We searched for the biaxial strain in the (001) plane that brought the strain normal to the plane of KLaTi2O6 (P4/mmm) to 0.724 %, within 0.100 %, using LDA calculations performed with VASP. The grid of settings comprised -2, -1, +1 and +2 % only.

The search began at -2 %, where the value was 1.472 %. The value obtained so far was too high. Since a crystal that is stretched in a plane usually gets thinner across it, the next run used -1 %, which gave 0.726 %. This lay close enough to the target of 0.724 %, and the search stopped after two runs.